Locating a desired density of states near the Fermi level among crystals that contain tin

To find a crystal among 9 crystals that contain tin with a density of states near the Fermi level of 0.177 states/eV per atom to within 0.020 states/eV per atom, sequential LDA calculations were carried out in GPAW 26.7.0. Prior calculations supplied the volume per atom for the candidates, which is tabulated as follows.

| candidate | volume per atom (Å³) |
|---|---|
| Ta2GeSnC2 (P3m1) | 16.371 |
| Ge6SnC (P3m1) | 20.851 |
| ScNi2Sn (Heusler) | 14.180 |
| Mg2SnPCl3 (P4/mmm) | 21.860 |
| Ge3Sn (P-4m2) | 24.950 |
| Sr2NbSnO6 (P4/mmm) | 12.810 |
| FeOs2Sn (Heusler) | 14.288 |
| InAuPdSn (P3m1) | 20.189 |
| RuSnPb2O6 (P4/mmm) | 12.332 |

For crystals that contain tin, earlier results indicated that the density of states near the Fermi level was mostly lower when the volume per atom was larger. The choice of candidates followed this trend.

For FeOs2Sn, calculated first, the density of states near the Fermi level came out as 1.161 states/eV per atom. To lower the result, we selected Ge3Sn, whose volume per atom of 24.950 Å³ was larger, and obtained 0.050 states/eV per atom. To raise the result, we selected Mg2SnPCl3, whose volume per atom of 21.860 Å³ was smaller, and obtained 0.144 states/eV per atom. The last two results, joined by a straight line, pointed to a volume per atom of about 20.775 Å³. Among those left, Ge6SnC was closest at 20.851 Å³, and it gave 0.165 states/eV per atom. The result met the target of 0.177 states/eV per atom within the tolerance, and this crystal was taken as the one sought.